**Finding the pressure that gives Al2Au2C3 (R3m) the wanted density**

This search concerns Al2Au2C3 (R3m). We want the pressure at which its density is 8.991 g/cm³, within 0.010 g/cm³. All runs use LDA in SIESTA. You can run the calculation at 0, 1.5, 3 and 4.5 GPa, but at no other setting.

At 0 GPa, the first run gives 8.912 g/cm³.
With 3 GPa we get 9.078 g/cm³. We chose this setting because the last value was too low and pressure raises the density.
A straight line through the last two points crosses the target near 1.4 GPa. The closest setting we can run is 1.5 GPa. It gives 8.996 g/cm³.
This is close enough to 8.991 g/cm³. We stop after three runs.